For ZrTaWN3 (P3m1), the task is to tune the pressure until the lattice parameter a is 3.1407 Å to within 0.0030 Å. The calculations were done with PET-OMAD-S in UPET. Runs are limited to 0, 5, 10 and 20 GPa, and no other settings are available.

The first run, at 0 GPa, gives 3.1773 Å. The current value is too high, and pressure usually shortens the lattice parameters. That makes 10 GPa the sensible next step. It gave 3.1404 Å. So the answer is 10 GPa, where the value comes out at 3.1404 Å (3.1407 Å wanted), after two runs. Between the calculated settings, interpolation puts exactly 3.1407 Å at around 9.92 GPa.